Which biaxial strain in the (0001) plane brings the mean nearest-neighbour distance of ZnS (R3m) to 2.3224 Å, within 0.0010 Å? The answer is sought with PBEsol in VASP 6.6.1. Calculations are available only at the following settings: -0.8, 0, +0.8 and +1.6 %.

We start at 0 % and obtain 2.3201 Å. The value so far is too low. Since stretching a crystal usually moves its atoms apart, the next run moves to +0.8 %, which gives 2.3265 Å. Neither 0 % nor +0.8 % gives a result within the tolerance, although the target of 2.3224 Å falls between them and no setting lies in between. Of the two, 0 % comes closer, with 2.3201 Å. A straight line through both results meets the target at roughly +0.29 %.